**Matching a target mean nearest-neighbour distance in Cd3HgSe4 (Pm) by varying the biaxial strain in the (100) plane**

The biaxial strain in the (100) plane is sought at which the mean nearest-neighbour distance of Cd3HgSe4 (Pm) reaches 2.601 Å, within 0.002 Å. This is answered by calculations with PBEsol in GPAW 26.7.0. Runs are possible only at -3.6, -2.4, -1.2 and 0 %.

First, 0 % is tried. It gives 2.633 Å.

-1.2 % is chosen next. The reason is that the current value is too high and stretching a crystal usually moves its atoms apart. The run at -1.2 % gives 2.621 Å.

From a linear estimate, the target is expected near -3.2 %. So -3.6 % is used, as the closest setting. The result is 2.601 Å.

This lies within the tolerance of the target. The search is finished after three runs.